**Tuning the lattice parameter b of InCuCl4 (P2/m) by pressure**

We look for the pressure at which the lattice parameter b of InCuCl4 (P2/m) reaches 3.621 Å, within 0.010 Å, using PBE+D3(BJ) in Quantum ESPRESSO 7.5. The available settings are 0, 2, 4 and 8 GPa, and runs are limited to these.

Starting at 0 GPa, the calculation yields 3.717 Å. So far the result is too high. Given that pressure usually shortens the lattice parameters, 4 GPa is the natural next step, and it gives 3.648 Å. Still short of the target, though in the right direction, we continue to 8 GPa and get 3.585 Å. Since 3.621 Å falls between the results for the neighbouring settings 4 GPa and 8 GPa, and neither is within the tolerance, the search stops here. The nearer result is that of 4 GPa, 3.648 Å. A straight line between the two reaches the target at roughly 5.7 GPa.